# Determination of the biaxial strain in the (001) plane at which Zr2TiSiO8 (I-4m2) attains a target density

The aim was to find the biaxial strain in the (001) plane for which the density of Zr2TiSiO8 (I-4m2) equals 4.445 g/cm³ to within 0.010 g/cm³. To this end, PBE calculations were run with Quantum ESPRESSO. Runs are available at -2, -1, 0, +1 and +2 % only.

Initially, +2 % was used, and 4.381 g/cm³ was obtained.

A value that is too low has been obtained up to this point. Since stretching a crystal usually lowers its density, the setting +1 % is selected next, and the result is 4.441 g/cm³.

This lies within the tolerance, and the search is ended.